The biaxial strain in the (0001) plane at which ZrHf2TeS5 (P3m1) reaches a target mean nearest-neighbour distance

The question is which biaxial strain in the (0001) plane gives ZrHf2TeS5 (P3m1) a mean nearest-neighbour distance of 2.589 Å, within 0.001 Å. It is answered by calculations with PBE+D3(BJ), carried out in VASP 6.6.1. Calculations are available only at the following settings: 0, +0.8, +1.6 and +2.4 %.

The search begins at 0 %, which gives 2.578 Å. Because stretching a crystal usually moves its atoms apart, a value that is too low points the search towards +1.6 %, where the result is 2.589 Å. This is within the tolerance, and the search ends after two runs.